At which biaxial strain in the (100) plane the minimum direct gap of SiGeO4 (Cmmm) comes to 2.559 eV, within 0.030 eV, is settled here by calculations with PBE in VASP. Within this work, runs are possible at -1, -0.5, 0, +0.5 and +1 % and at no other settings.

First, 0 % is tried, giving 2.696 eV. One run does not reveal in which direction a lower value lies, so a second run is made at -1 %. The result is 2.965 eV. The last two runs, joined by a straight line, place the target at about +0.51 %. At +0.5 %, the nearest setting to that, the result is 2.561 eV. With this value inside the tolerance, the search is complete after three runs.